Tuning the uniaxial stress of WMoN2 (Imm2) by strain along [100] under uniaxial stress

For WMoN2 (Imm2), we need the strain along [100] under uniaxial stress at which its uniaxial stress comes to −5.221 GPa within 0.500 GPa. We find it with r2SCAN runs in VASP 6.6.1. Runs can only be done at -1, -0.5, +0.5 and +1 %.

First, at +0.5 %: 2.585 GPa. So far the result is too high. Given that more stretching needs more tensile stress, −0.5 % is the natural next step, and it gives −2.650 GPa. The linear estimate from the last two runs is about −0.99 %. At −1 %, the nearest setting available, the result is −5.155 GPa. That is close enough to the target of −5.221 GPa, and the search stops here.